The shear modulus of 14 crystals of space group Cmcm is computed candidate by candidate at the SevenNet-l3i5 level in SevenNet 0.13.0 until a value of 19.7 GPa within 3.0 GPa is obtained.

Values of the mean nearest-neighbour distance from earlier calculations are given below for all candidates.

\begin{tabular}{lr}
\hline
candidate & mean nearest-neighbour distance (Å) \\
\hline
LuRe2SiC & 2.1986 \\
MgGe2O5 & 1.8849 \\
ThZnSe3 & 2.7345 \\
MgHf2O5 & 2.0262 \\
HfCo2SiGe & 2.3635 \\
Fe2WB3 & 1.9841 \\
Fe2Ni & 2.4766 \\
Co2Mo3Si3 & 2.3322 \\
ZnGe2O5 & 1.8836 \\
Co4Pd & 2.4141 \\
ThFeSe3 & 2.5720 \\
InCuAu & 2.7371 \\
YBiSeO2 & 2.4936 \\
YSc2In2N5 & 2.2963 \\
\hline
\end{tabular}

Among crystals of space group Cmcm, a lower shear modulus has mostly been found together with a larger mean nearest-neighbour distance in earlier work. The selection is guided accordingly. The search begins with ZnGe2O5, for which a shear modulus of 60.7 GPa is calculated. The value exceeds the target, so a candidate with a larger mean nearest-neighbour distance is chosen. For Co2Mo3Si3 (2.3322 Å), 62.1 GPa is obtained. The value obtained for Co2Mo3Si3 does not follow the expected trend, suggesting that factors other than mean nearest-neighbour distance play a role. Further candidates are calculated. A larger mean nearest-neighbour distance is sought next because the value is too high, and InCuAu, with a mean nearest-neighbour distance of 2.7371 Å, gives 13.8 GPa. The target is estimated at a mean nearest-neighbour distance of about 2.6876 Å by a straight line through the last two points, and ThZnSe3, with 2.7345 Å, is the closest remaining choice. It gives 21.4 GPa. This result is within the tolerance, so this crystal was identified as the one sought.